## Finding a target band gap among crystals of three elements

The aim was to find which of 13 crystals of three elements had a band gap of 4.78 eV, within 0.20 eV. The band gap was calculated for one candidate at a time with r2SCAN+D3(BJ) in VASP. Before these calculations, all structures were relaxed with PBEsol. Known values of mean atomic mass for the candidates are listed below.

```
candidate  structure  mean atomic mass (u)
LaCuO2          R-3m                    59
Zn2TeS          P3m1                    73
Mg6ZnO7         C2/m                    23
CaGeN2         I-42d                    35
K5AgTe3        P-62m                    76
ZnCuO2          P3m1                    40
HgCdTe2         P3m1                   142
Sr2PH           P3m1                    52
Al2GaP3         C222                    36
CaCdSn         P-62m                    90
Si3GeO8         Immm                    24
MgZn3S4         P3m1                    44
Ga3InAs4        Amm2                    78
```

Earlier results for crystals of three elements showed that those with a higher mean atomic mass mostly had a smaller band gap. This guided the choice of candidates.

Al2GaP3 was taken as the first candidate. Its band gap was 1.91 eV. This was too low, so a crystal with a lower mean atomic mass came next: Si3GeO8, with a mean atomic mass of 24 u. It gave 4.71 eV. This was the crystal that had been looked for, and the search ended after two runs.